### Selecting from crystals that contain phosphorus by minimum direct gap

Among 13 crystals that contain phosphorus, one with a minimum direct gap of 2.716 eV is sought. The tolerance is 0.200 eV. Candidates are calculated one after another with HSE06@PBE in GPAW 26.7.0. A prior relaxation with PBEsol provided the structures for these calculations.

The table below lists the known mean atomic mass of each candidate.

```
candidate,mean atomic mass (u)
BaZrP2O8 (P-3m1),35
CaPCN (R3m),24
Al2Ga3AsP4 (Cm),46
LiP2HO6 (R32),17
CaMg2BiP (P3m1),66
Li4PC2N3 (Amm2),12
Al5InP6 (P3m1),36
Ga4SbAs2P (P-42m),73
LaP3O8 (Cm),30
AlInP2 (Pmc2_1),51
BaLiP (P-6m2),58
Al2Ga2PN3 (Pm),33
Ga8SbAs6P (Pmm2),73
```

Among crystals that contain phosphorus, a higher mean atomic mass mostly goes with a smaller minimum direct gap. The search uses this to pick candidates.

The first candidate is BaZrP2O8. Its minimum direct gap comes out as 6.144 eV. The result is too high. So the search turns to a higher mean atomic mass. The choice is Ga4SbAs2P, at 73 u. Its result is 0.828 eV. By a straight line through the last two points, the target lies near a mean atomic mass of 60 u. Of the candidates left, BaLiP is closest, with 58 u. It yields 1.366 eV. This result is too low. A crystal with a lower mean atomic mass is therefore next. This is Al2Ga3AsP4, with a mean atomic mass of 46 u. It gives 2.576 eV. This value is close enough to the target. No further crystal is checked.